Using GPAW 26.7.0 with WC, we calculate the electron affinity of 10 films that contain silicon, one at a time, until one reaches 2.947 eV within 0.060 eV. All structures had been relaxed with PBE before these calculations.

From earlier calculations, the candidates have the following values of band gap.

```
candidate        crystal structure                    film  band gap (eV)
Mg3Si3S2O7(001)                  –   7 Å, S at the surface            1.7
SiSnSeO3(100)                    –  9 Å, Se at the surface            0.5
Si5S2O8(0001)                    –   9 Å, S at the surface            2.8
CdSiN2(11-20)                  R3m                   9.5 Å            0.3
SiO2(10-10)                    R32                   4.6 Å            4.0
SiC(10-10)                wurtzite        13.4 Å, H-capped            2.5
Si5Se2O8(0001)                   –  9 Å, Se at the surface            2.4
Si3N4(0001)                 P6_3/m                   7.3 Å            1.9
SiGe4(100)                    C2/m        11.6 Å, H-capped            0.8
Si2GeC(100)                 Pmn2_1                   8.6 Å            0.4
```

We are guided by a trend from earlier results for films that contain silicon: a larger band gap mostly comes with a smaller electron affinity.

Our first calculation, for Si5Se2O8(0001), yields 4.069 eV. The result is above the target. Next is Si5S2O8(0001), with a larger band gap of 2.8 eV, giving 4.273 eV. The result for Si5S2O8(0001) breaks the rule of thumb, a reminder that the band gap is not the only factor. The search continues. To bring the value down, the search moves to a larger band gap and takes SiO2(10-10) (4.0 eV), which gives 2.933 eV. With this result the crystal meets the target of 2.947 eV, and we stop after three runs.